This search looks for a crystal with a density of 4.2 g/cm³, within 0.3 g/cm³, among 10 crystals of three elements. Each candidate is calculated separately with SevenNet-l3i5 as implemented in SevenNet. The candidates and their known mean atomic mass are listed below.

| candidate | mean atomic mass (u) |
|---|---|
| Co9PdPt2 (P4/mmm) | 86 |
| SiGe3O8 (P2/m) | 31 |
| MgHF (P4/nmm) | 15 |
| AlIn4Sb5 (Cm) | 110 |
| CoCu3Pt3 (Imm2) | 119 |
| Al5Co2Cu3 (P4/mmm) | 44 |
| Mn6GeSn (P4/mmm) | 65 |
| MgZn7O8 (Pm) | 38 |
| FeCo2Ge (Heusler) | 62 |
| CsBrF6 (R-3) | 41 |

The selection relies on a trend seen in earlier results for crystals of three elements: a higher mean atomic mass mostly accompanies a higher density. The first calculation, for Co9PdPt2, gives 11.6 g/cm³. Since the value exceeds the target, the search moves to a lower mean atomic mass and takes MgHF (15 u). Its result is 2.6 g/cm³. From the last two results, a linear estimate locates the target at a mean atomic mass of about 28 u. SiGe3O8, at 31 u, is the closest candidate left and gives 5.6 g/cm³. The search ends without a match. Given the results so far and the rule that guided the search, the wanted crystal should have a mean atomic mass between 15 u and 31 u, yet none of the untried candidates falls in that interval. The closest result was that of SiGe3O8, at 5.6 g/cm³.